**Adjusting the pressure to set the volume per atom of SrAgOF (P4/nmm)**

This search aims to find the pressure at which SrAgOF (P4/nmm) attains a volume per atom of 15.20 Å³, to within 0.07 Å³, using PET-OMat-S calculations in UPET 0.3.1. Only the settings 0, 2, 4 and 8 GPa were available for the calculations, and any answer must be drawn from them.

We begin at 0 GPa, which yields 15.99 Å³. The value so far was too high. Because pressure lowers the volume per atom, the next run used 2 GPa, which gave 15.58 Å³. A linear estimate from the last two runs points to about 3.9 GPa, so we run at 4 GPa, the closest available setting, and obtain 15.22 Å³. This meets the target of 15.20 Å³ within the tolerance, and the search stops.